**Finding the biaxial strain in the (100) plane that gives In2SiGeO7 (Cm) the wanted density**

This entry tracks the search for the biaxial strain in the (100) plane that brings the density of In2SiGeO7 (Cm) to 5.12 g/cm³, within 0.01 g/cm³, using MACE-MPA-0 calculations in MACE. Keep in mind that results exist only at -1.5, -0.75, 0, +0.75 and +1.5 %.

The first run, at -0.75 %, gives 5.20 g/cm³.

The value so far is too high. Since stretching a crystal usually lowers its density, the next setting to try is +0.75 %, which gives 5.12 g/cm³.

That is within the tolerance, so the search stops here.